Using PBEsol in VASP, we look for the biaxial strain in the (110) plane that brings the effective hole mass of CaC2 (I4/mmm) to 2.44 mₑ, within 0.04 mₑ. Keep in mind, though, that runs are possible at -3.6, -2.4, -1.2 and 0 % and nowhere in between.

Beginning at -2.4 %, the result is 1.89 mₑ. Too low, but one run alone doesn't show the direction, so we try 0 % next and get 2.46 mₑ. This lands close enough to 2.44 mₑ, so we are done after two runs. Exactly 2.44 mₑ would come at about -0.08 %, interpolating between the runs.